## Setting the mean nearest-neighbour distance of ScAlN2 (R-3m) by biaxial strain in the (11-20) plane

Calculations with PBE in VASP determine at which biaxial strain in the (11-20) plane the mean nearest-neighbour distance of ScAlN2 (R-3m) reaches 2.1350 Å, to within 0.0009 Å. Calculations are available only at -1, 0, +1 and +2 %.

At 0 %, the first run yields 2.1278 Å.

The value so far is too low. Since stretching a crystal usually moves its atoms apart, the next run uses +1 %, which gives 2.1321 Å.

Drawing a straight line through the last two points puts the target near +1.7 %. At +2 %, the nearest available setting, the value is 2.1368 Å.

The settings +1 % and +2 % are neighbours, and the target of 2.1350 Å falls between their results. Neither is within tolerance. The best available is +2 %, with 2.1368 Å. Interpolation between the two suggests about +1.6 %.